This search looks among 16 point defects in crystals that contain tin for a maximum gap near the Fermi level of 3.0 eV within 0.1 eV. Each candidate is calculated in turn with PBEsol in CP2K 2026.2.

Earlier calculations already provide distance to the site's neighbours for all candidates, summarised in this table.

| candidate | crystal structure | defect | mean distance to neighbours (Å) |
|---|---|---|---|
| SnC | P6_3mc | 16.7% Ga | 2.112 |
| CdAg2SnSe2S2 | Fmm2 | Br-doped, cell of 32 atoms | 2.878 |
| ZnSnP2 | I-42d | Lu-doped, cell of 40 atoms | 2.621 |
| SnS2 | Fd-3m | Br-doped, cell of 24 atoms | 2.932 |
| GeSnO4 | Cmmm | 12.5% Ta | 1.987 |
| Si7Sn | P-4m2 | 7.14% Ga | 2.407 |
| SnSiO4 | P2_1 | 6.25% F | 1.986 |
| Si4Ge5Sn | Cm | B-doped, cell of 30 atoms | 2.143 |
| Si2Sn | F222 | 10% Bi, +1.6% biaxial strain in the (110) plane | 2.712 |
| TiNiSn | I-4m2 | 25% Nb, +0.75% biaxial strain in the (001) plane | 2.565 |
| SnTe | rock salt | 12.5% S | 3.068 |
| ZrSiGeSnO8 | Pm | 12.5% N | 2.017 |
| Cd2SnO4 | Imma | Bi-doped, cell of 28 atoms | 2.296 |
| Si5SnC6 | P3m1 | 5% Ga | 2.024 |
| Sn2Pb4Te5Se | P3m1 | Ag-doped, cell of 36 atoms | 3.064 |
| Si3SnO8 | Immm | 8.33% Ga | 1.966 |

Guiding the choice is a rule from earlier results for point defects in crystals that contain tin: as distance to the site's neighbours rises, maximum gap near the Fermi level mostly falls.

The search begins with GeSnO4 with 12.5% Ta, which gives 0.5 eV. Since the result is too low, Si3SnO8 with 8.33% Ga is chosen next for its smaller distance to the site's neighbours of 1.966 Å, and it gives 3.0 eV. Being within the tolerance, this crystal concludes the search.